Determination of the biaxial strain in the (001) plane at which Ge3Sn5O8 (P4mm) attains a target mean nearest-neighbour distance

The biaxial strain in the (001) plane at which the mean nearest-neighbour distance of Ge3Sn5O8 (P4mm) reaches 2.158 Å, within 0.001 Å, was sought by calculations at the r2SCAN+rVV10 level with VASP 6.6.1. The accessible settings are restricted to -0.75, 0, +0.75 and +1.5 %, and no runs are possible at any other value.

The search was started at 0 %. The result was 2.143 Å. So far the result is too low. It is known that stretching a crystal usually moves its atoms apart. Accordingly, +1.5 % is chosen as the next setting, and 2.159 Å is obtained. The tolerance is met, and the search is concluded with two runs in total. Interpolation between the runs places the exact target of 2.158 Å at about +1.406 %.